For HfTi3Si3Ge (Pm), the density is to be brought to 6.28 g/cm³, within 0.01 g/cm³, by choice of biaxial strain in the (010) plane. Each run is a calculation with PBE in VASP. Admissible settings: 0, +1.2, +2.4 and +3.6 %. No intermediate values can be computed.

First run: +1.2 %, result 6.18 g/cm³.

With the value too low, the next setting is chosen on the side indicated by physics: stretching a crystal usually lowers its density. This gives 0 %, with the result 6.28 g/cm³. The result lies within the tolerance, and the search stops here, after two runs.